To see at which strain along [0001] under uniaxial stress WS2 (R3m) attains a volume per atom of 17.518 Å³, within 0.020 Å³, we run a sequence of calculations with PBE+D3(BJ) in GPAW 26.7.0. It is worth stating the constraint explicitly: the only settings available for runs are -1, 0, +1 and +2 %.

The first calculation is done at 0 %. It gives 17.351 Å³. The value so far is too low. Since stretching a crystal usually gives it more volume, the next setting should lie on the side this indicates, and so we take +1 %, which gives 17.509 Å³. The result is close enough to the target of 17.518 Å³, and no further runs are needed.